Screening crystals that contain tellurium for one particular effective hole mass

Here are 8 crystals that contain tellurium. We want one whose effective hole mass comes to 0.9 mₑ, within 0.1 mₑ. Candidates are calculated one after another with optB88-vdW in SIESTA 5.4.2. Before these calculations, the structures had already been relaxed with PBE+D3(BJ). Previous work has computed the band gap for each candidate. The table collects these values.

| candidate | structure | band gap (eV) |
|---|---|---|
| W3MoTe4Se4 | Cm | 0.615 |
| WMoTe2Se2 | P-6m2 | 0.410 |
| W2TeSe3 | P3m1 | 0.745 |
| BiSbTeSe2 | R3m | 0.396 |
| BiSbTe2S | R3m | 0.545 |
| Al4TeSeS2 | P3m1 | 0.514 |
| Ga4TeSeS2 | P3m1 | 0.299 |
| MoTeSe | P-6m2 | 0.479 |

The choice of candidates draws on a trend seen in crystals that contain tellurium. There, a larger band gap mostly goes with a larger effective hole mass. The first candidate is Al4TeSeS2. Its effective hole mass comes out at 0.3 mₑ. The result falls short. We turn to a crystal with a larger band gap: W2TeSe3, at 0.745 eV. Its result is 0.9 mₑ. The result falls within the tolerance. This is the crystal the search set out to find.